Which of these 12 films with (11-20) faces that contain sulfur has an ionisation energy of 4.926 eV, within 0.070 eV? We find out by calculating ionisation energy for one candidate after another with r2SCAN in VASP.

For each candidate, the mean nearest-neighbour distance is already known from earlier calculations, as shown in the table.

| candidate | crystal structure | film | mean nearest-neighbour distance (Å) |
|---|---|---|---|
| Pb2SeS(11-20) | R-3m | 8.6 Å | 2.77 |
| Pb3Se2S(11-20) | P-3m1 | 6.4 Å | 2.85 |
| NaYS2(11-20) | R-3m | 9.8 Å | 2.70 |
| ZnS(11-20) | R3m | 7.6 Å | 2.27 |
| NaCrS2(11-20) | R-3m | 7.1 Å | 2.44 |
| Mg3Se2S(11-20) | P3m1 | 4.1 Å | 2.42 |
| Pb2TeS(11-20) | R-3m | 10.9 Å | 2.91 |
| Li2S(11-20) | P6_3/mmc | 7.8 Å | 2.30 |
| MgHg2S3(11-20) | P3m1 | 8.2 Å | 2.45 |
| CdPbTeS(11-20) | R3m | 6.3 Å | 2.68 |
| Zr2HfS6(11-20) | P-3m1 | 4.7 Å | 2.48 |
| KInS2(11-20) | R-3m | 3.9 Å | 2.68 |

So to pick the next candidate, we lean on what earlier results show for films with (11-20) faces that contain sulfur: those with a larger mean nearest-neighbour distance mostly have a lower ionisation energy.

1. Starting with KInS2(11-20), the result is 5.548 eV.
2. Too high. Next is Pb3Se2S(11-20), whose mean nearest-neighbour distance is larger at 2.85 Å, and it gives 4.400 eV.
3. A linear estimate from the last two runs points to a mean nearest-neighbour distance of around 2.77 Å. So next is Pb2SeS(11-20), at 2.77 Å, and the result is 4.765 eV.
4. The linear estimate from the last two results says mean nearest-neighbour distance should be about 2.73 Å. We take NaYS2(11-20), with 2.70 Å, the closest left, and get 4.911 eV.

This crystal fits, and the search ends after four runs.